To find the biaxial strain in the (001) plane at which BeIBr (Ima2) has a volume per atom of 29.72 Å³ (within 0.06 Å³), calculations were run with r2SCAN+D3(BJ) using the unnamed code. Calculations exist at -3.6, -2.4, -1.2 and 0 %. Settings in between were not run.

The first setting tried is −2.4 %, and the result is 30.20 Å³. Because stretching a crystal usually gives it more volume, a value that is too high tells us which side to search next. The next setting is −3.6 %, with a result of 29.75 Å³. That lies close enough to the target of 29.72 Å³, so no further runs are needed.